# Pb2SeS (P4/mmm) and the shear strain between [001] and [110] needed for a target band gap

This search asks which shear strain between [001] and [110] gives Pb2SeS (P4/mmm) a band gap of 0.43 eV, to within 0.01 eV. Each step is an r2SCAN+rVV10 calculation in the unnamed code. We can compute the crystal only at 0, +1.5, +3 and +4.5 %.

We start at 0 % and obtain 0.45 eV.
The search starts at an extreme setting, and the value there is too high. That leaves only one direction to go. Setting +1.5 % comes next and yields 0.43 eV.
The value falls inside the tolerance around the target, which ends the search after two runs.